## Finding the pressure that gives GaCuO2 (R-3m) the lattice parameter a I want

To find the pressure at which GaCuO2 (R-3m) has a lattice parameter a of 2.9117 Å (within 0.0030 Å), I ran a series of PBEsol calculations with VASP 6.6.1. Runs are only possible at 0, 2.5, 5, 7.5 and 10 GPa, so the answer has to come from one of those settings.

The first run, at 0 GPa, gives 2.9738 Å. At this point the result is too high. We know that pressure usually shortens the lattice parameters, so the search moves to 5 GPa, and that run gives 2.9356 Å. Following a linear estimate based on the last two runs, the target lies near 8.1 GPa. The nearest available choice, 7.5 GPa, gives 2.9181 Å. The last step went the right way but not far enough, so the next run is further on at 10 GPa, giving 2.9016 Å. No available setting hits the target. The neighbouring settings 7.5 GPa and 10 GPa bracket 2.9117 Å, yet both miss it by more than the tolerance, with 7.5 GPa coming closest at 2.9181 Å. Interpolating linearly between them puts the target at roughly 8.5 GPa.